The aim here is to find the biaxial strain in the (0001) plane that gives Mn2P2Se3S3 (R3) a mean nearest-neighbour distance of 2.2446 Å within 0.0010 Å. All calculations were done with rev-vdW-DF2 in VASP. Only 0, +1, +2 and +3 % can be used as settings.

At +1 %, the first calculation yields 2.2304 Å. At this point the result was too low. It is known that stretching a crystal usually moves its atoms apart, so the next run used +2 % and gave 2.2372 Å. A linear estimate from the last two points gives about +3.1 %, so I chose the nearest available setting, +3 %. This yields 2.2444 Å. This is within the tolerance of the target, so I stopped the search here.